At which pressure does the minimum direct gap of HfO2 (fluorite) come to 4.085 eV, within 0.004 eV? Calculations with MS2 in GPAW 26.7.0 answer this. Runs are available only at the following settings: 0, 3, 6 and 9 GPa.

A first run at 0 GPa yields 4.002 eV. Since the first value, taken at one end of the available settings, was too low, the remaining candidates all lie on a single side. Next comes 3 GPa, and it gives 4.031 eV. From a straight line through the two latest results, the target should be reached at roughly 8.6 GPa. At 9 GPa, the nearest setting available, the result is 4.086 eV. This is close enough to 4.085 eV, so no further runs are needed.